Finding the strain along [001] under uniaxial stress that gives Zn3Se2S (I-4m2) a desired volume per atom

For Zn3Se2S (I-4m2), the strain along [001] under uniaxial stress is sought at which its volume per atom comes to 21.72 Å³, within 0.01 Å³, by means of Stillinger-Weber calculations performed with LAMMPS. Calculations are available only at -3, -2, -1 and 0 %, so the answer can be given only in terms of these settings.

A first calculation at 0 % gives a value of 21.89 Å³. It is established that stretching a crystal usually gives it more volume. As the value found up to this point is too high, the search continued at -1 %, where the calculation gave 21.83 Å³. From a straight line through the last two results, the target should be reached at about -2.8 %, and the run at the nearest available setting, -3 %, yields 21.72 Å³. This lies within the tolerance of the target, and the search therefore ends here.